Screening crystals that contain scandium for a chosen effective hole mass

Among 16 crystals that contain scandium, one with an effective hole mass of 1.347 mₑ, within 0.080 mₑ, is sought. Candidates are calculated one at a time with PBEsol in Quantum ESPRESSO 7.5. Earlier calculations give the band gap of each candidate:

| candidate | structure | band gap (eV) |
|---|---|---|
| ScAlIn2N4 | P3m1 | 0.97 |
| ScAlGa2Se6 | R3 | 0.74 |
| RbScTiO4 | I4mm | 2.06 |
| SrSc2ZrO6 | P2_1/c | 3.05 |
| Y2Sc2InN5 | Cm | 0.98 |
| ScAuS2 | R-3m | 0.89 |
| Y4Sc2GaInN8 | Cm | 0.72 |
| YScAl2O6 | Fm-3m | 1.78 |
| YSc3GaInN6 | Cm | 1.07 |
| Y2ScInN4 | R3m | 0.78 |
| LaScAl2O6 | P4/mmm | 1.98 |
| ScAl4Ga3N8 | Pm | 3.01 |
| Y6ScInN8 | C2/m | 0.45 |
| ScGa2InSe6 | R3 | 0.53 |
| ScAl2InN4 | Cm | 2.04 |
| YSc2GaN4 | I4/mmm | 0.43 |

In earlier results for crystals that contain scandium, band gap and effective hole mass mostly rise together, a larger band gap coming with a larger effective hole mass. The next candidate is chosen accordingly.

Calculated first, ScAuS2 gives 0.387 mₑ. The value is too low, so YScAl2O6 is tried next for its larger band gap of 1.78 eV. It gives 0.675 mₑ. Too low. Moving to a larger band gap, the next candidate is RbScTiO4 (2.06 eV), which yields 3.697 mₑ. The last two results, joined by a straight line, suggest a band gap of about 1.84 eV. Among the rest, LaScAl2O6 (1.98 eV) is nearest. It gives 0.828 mₑ. That is too low, so a crystal with a larger band gap comes next: ScAl2InN4, with 2.04 eV. It gives 1.308 mₑ. This crystal is the one looked for, found after five runs.